## Which of the crystals with the Heusler structure has the target Debye temperature?

Using PET-OMAD-S in UPET, we go through 10 crystals with the Heusler structure one by one, looking for a Debye temperature of 385.33 K within 10.00 K.

From earlier calculations, the mean nearest-neighbour distance is already known for every candidate:

| candidate | mean nearest-neighbour distance (Å) |
|---|---|
| LiIn2Rh | 2.782 |
| VGaFe2 | 2.444 |
| ZrInNi2 | 2.698 |
| TiAlPd2 | 2.675 |
| VInFe2 | 2.549 |
| HfAlNi2 | 2.609 |
| LiIn2Ru | 2.784 |
| ScGaPd2 | 2.725 |
| VAlFe2 | 2.442 |
| MgScAu2 | 2.857 |

Among crystals with the Heusler structure, a larger mean nearest-neighbour distance has mostly gone with a lower Debye temperature in earlier results. We use that to guide the choice. To start, we calculate ScGaPd2 and get 238.27 K. Below the target. HfAlNi2 has a smaller mean nearest-neighbour distance, 2.609 Å, and gives 308.60 K. From a straight line through the last two results, the target lies at a mean nearest-neighbour distance of about 2.482 Å. The best match left is VGaFe2, with 2.444 Å, and it gives 549.37 K. A straight line through the last two results puts the target at a mean nearest-neighbour distance of about 2.556 Å. Of the candidates left, VInFe2 comes nearest (2.549 Å), and it gives 421.57 K. The search stops here without a match. Going by the results so far and the rule that guided the search, the crystal we are after should have a mean nearest-neighbour distance between 2.549 Å and 2.609 Å, but none of the candidates not yet tried falls in that range. The closest result came from VInFe2, at 421.57 K. This took four runs in total.